Question: at which biaxial strain in the (001) plane does the in-plane stress of In2CO (P4/mmm) reach -3.363 GPa, within 0.500 GPa? I answer it with PBE calculations in GPAW. My calculations are restricted to -2, -1, +1 and +2 %, so the answer has to come from those runs.

At -1 % the first run gives -2.371 GPa.

The value so far is too high. Since more stretching needs more tensile stress, I moved to -2 %, which gives -5.114 GPa. No setting reaches -3.363 GPa within the tolerance. The neighbouring settings -2 % and -1 % give results on either side of it, but neither is close enough. The closest is -1 %, at -2.371 GPa. A straight line between the two results reaches -3.363 GPa at about -1.4 %.